At which strain along [010] under uniaxial stress does the mean nearest-neighbour distance of GaInO3 (Cm) come to 1.9465 Å, within 0.0008 Å? Calculations with PBEsol, carried out in VASP, are used to answer this. The settings for which runs can be made are limited to -3, -1.5, 0, +1.5 and +3 %. Values between or beyond these cannot be calculated.

Starting at -1.5 %, the calculation gives 1.9516 Å.

The current value is too high. It is known that stretching a crystal usually moves its atoms apart, so the search continues with -3 %, which yields 1.9464 Å.

With 1.9464 Å at -3 %, the target of 1.9465 Å is met. In total, two runs were needed.

Interpolated between the runs, the value 1.9465 Å itself lies at about -2.97 %.